## Screening of crystals that contain nitrogen by density

The task is to find a crystal with a density of 10.91 g/cm³, within 0.30 g/cm³, among 11 crystals that contain nitrogen. Calculations run one by one with PET-OMat-S in UPET 0.3.1.

The mean atomic mass is already known for every candidate:

| candidate | mean atomic mass (u) |
|---|---|
| ZnSi2GeN4 (I-4) | 31 |
| Ta3Nb3C2N4 (Pm) | 75 |
| LaN (rock salt) | 76 |
| ScGaB2N4 (P-42m) | 24 |
| AlGa2SbN4 (P-4m2) | 43 |
| Y2Sc2Ga3N7 (Imm2) | 41 |
| InB3N4 (Pm) | 25 |
| YAl2N3 (Cm) | 31 |
| TaMo3N2 (C2/m) | 83 |
| Mg4SiGe3N8 (P1) | 28 |
| Ti7C2N5 (C2/m) | 31 |

Among crystals that contain nitrogen, a higher mean atomic mass mostly goes with a higher density. This is known from earlier results. The search uses it to pick candidates.

LaN is calculated first. It gives 6.79 g/cm³. The result is below the target. TaMo3N2 has a higher mean atomic mass (83 u) and is tried next. It gives 11.01 g/cm³. This is the crystal that was looked for. The search ends here.